**Screening crystals of two elements for a target Young's modulus**

Which of 13 crystals of two elements has a Young's modulus of 27 GPa, within 6 GPa? Candidates are calculated one at a time with MEAM in LAMMPS 22 Jul 2025. The table lists the volume per atom for each candidate, taken from earlier calculations.

```
candidate    structure  volume per atom (Å³)
CoCu           WC type                11.612
Li3Mg5           Im-3m                21.120
Pd4Mo             I4/m                14.813
Ni2Pd             Immm                12.424
AlN        zinc blende                10.397
CoCu3             R-3m                11.682
FePd3           I4/mmm                14.238
Ti3Ni5            Amm2                12.828
LiMg3            Fm-3m                22.033
CoCu              Amm2                11.541
Ni5Pd2            C2/m                12.225
MnFe3             Cmmm                11.852
MgAl7             R-3m                17.300
```

Within crystals of two elements, candidates with a larger volume per atom have mostly shown a lower Young's modulus in earlier results, which directs the selection.

1. First, FePd3 is calculated. Its Young's modulus is 125 GPa.
2. This is too high, so the next candidate has a larger volume per atom: Li3Mg5, with 21.120 Å³. It gives 30 GPa.

The search stops here, since this crystal matches 27 GPa.